The aim is the thickness of a film with (010) faces giving Ag2S (Cmcm) a mean nearest-neighbour distance of 2.397 Å, within 0.001 Å, found by PBE calculations in the unnamed plane-wave code. The runs are restricted to 3.7, 7.4, 11.1 and 14.8 Å.

The first run, at 7.4 Å, gives 2.408 Å.

The value is too high, and one run does not show which way to go, so 11.1 Å is tried next: 2.419 Å.

Reversing direction, the next run at 3.7 Å yields 2.397 Å.

The result matches the target of 2.397 Å within the tolerance, so the search ends after three runs.